The question was which of 10 crystals of space group P4mm has a band gap of 0.7 eV, within 0.1 eV. We calculated the band gap for one candidate at a time with rev-vdW-DF2 in VASP.

Each candidate's formation energy had been calculated earlier. These values are given below.

```
candidate,formation energy (eV/atom)
Mg2CdSnO4,-1.78
Mg2CdPbO4,-1.71
CoBiS3,-0.29
MnPO3,-1.01
Cr2SiPbO6,-1.62
GePbO2,-1.23
Mg2CdGeO4,-1.71
Mn2BiCl,0.03
CdSnSe2,-0.25
ScFeO3,-2.29
```

For crystals of space group P4mm, earlier results indicated that the band gap is mostly smaller where the formation energy is higher. The choice was guided by this.

First calculated was CdSnSe2, with a band gap of 0.0 eV. Since the result was too low, we chose Mg2CdSnO4, with a lower formation energy (-1.78 eV/atom). Its result was 0.3 eV. The result fell short of the target, so we went to ScFeO3, whose formation energy of -2.29 eV/atom is lower. It gave 0.6 eV. It was within the tolerance, so this crystal was the one sought and the search stopped.